Among 11 crystals of space group P6_3/mmc, we look for one with a density of 4.374 g/cm³, to within 0.100 g/cm³. Each candidate is calculated in turn with LDA, using the unnamed plane-wave code. We already know the mean atomic mass of all candidates, as follows.

| candidate | mean atomic mass (u) |
|---|---|
| TiFe2 | 53.19 |
| MnNiSi | 47.24 |
| Cu | 63.55 |
| LiGaO2 | 27.17 |
| InCuO2 | 52.59 |
| Cr3Ge | 57.15 |
| BaTaS3 | 82.89 |
| AlInO3 | 37.96 |
| GaInO3 | 46.51 |
| Ti2Ga | 55.15 |
| Mn3Ir | 89.26 |

We are guided by earlier results for crystals of space group P6_3/mmc, in which those with a higher mean atomic mass mostly show a higher density.

Our first choice is TiFe2. The result is 7.701 g/cm³. Since the value is too high, we pick a candidate with a lower mean atomic mass. That is LiGaO2, at 27.17 u, which yields 4.322 g/cm³. With this crystal the target of 4.374 g/cm³ is met, and the search ends after two runs.